Finding a crystal with a set elastic constant C44 among crystals that contain phosphorus

The question was which of 13 crystals that contain phosphorus has an elastic constant C44 of 66.3 GPa, within 2.0 GPa. We calculated the elastic constant C44 for one candidate at a time with SevenNet-l3i5 in SevenNet 0.13.0. Each candidate's mean nearest-neighbour distance had been calculated earlier. These values are given below.

```
candidate   structure  mean nearest-neighbour distance (Å)
AlGa4InP6        P3m1                                 2.40
GaP         rock salt                                 2.55
Al3GaSb2P2      P-4m2                                 2.49
ZrZnP           P-62m                                 2.61
Ba3CdP2O       P4/mmm                                 2.58
Ca3TiP2C        P-6m2                                 2.57
Al2BiP           R-3m                                 2.68
MgZnSiGeP4        I-4                                 2.32
YPO4         I4_1/amd                                 1.69
CdGeAsP           R3m                                 2.44
MnCoP           P-62m                                 2.26
Mn3Ni3AsP2        P-6                                 2.29
Ti4PC           I-4m2                                 2.16
```

Earlier results had shown that, for crystals that contain phosphorus, the mean nearest-neighbour distance and elastic constant C44 mostly move in opposite directions, a larger mean nearest-neighbour distance going with a lower elastic constant C44. This informed the choice.

We started with Ca3TiP2C, which gave 32.7 GPa.

This was too low, so a crystal with a smaller mean nearest-neighbour distance came next: MnCoP, whose mean nearest-neighbour distance is 2.26 Å. It gave 100.4 GPa.

This was too high, so a crystal with a larger mean nearest-neighbour distance came next: GaP, whose mean nearest-neighbour distance is 2.55 Å. It gave 28.8 GPa.

A straight line through the last two results put the target at a mean nearest-neighbour distance of about 2.40 Å. The nearest remaining candidate was AlGa4InP6 (2.40 Å), which gave 30.4 GPa.

Too low. The next candidate, Mn3Ni3AsP2, had a smaller mean nearest-neighbour distance of 2.29 Å and came out at 64.8 GPa.

This was the crystal we were looking for, so the search ended after five runs.